TlPbI2Br (P4/mmm): finding the pressure that gives the wanted mean nearest-neighbour distance

The task is to find the pressure that brings the mean nearest-neighbour distance of TlPbI2Br (P4/mmm) to 3.1289 Å, within 0.0100 Å. Calculations with PBEsol in VASP answer it. We restrict the search to 0, 1.5, 3 and 6 GPa, since the setup allows runs at these settings only.

We begin with a run at 0 GPa, which gives 3.2468 Å. The current value is too high, and pressure usually brings the atoms closer together. The next run therefore uses 1.5 GPa and returns 3.1774 Å. A straight line through the last two runs reaches the target at about 2.5 GPa. The nearest available setting is 3 GPa, and it gives 3.1248 Å. This lies within the tolerance, and the search closes after three runs.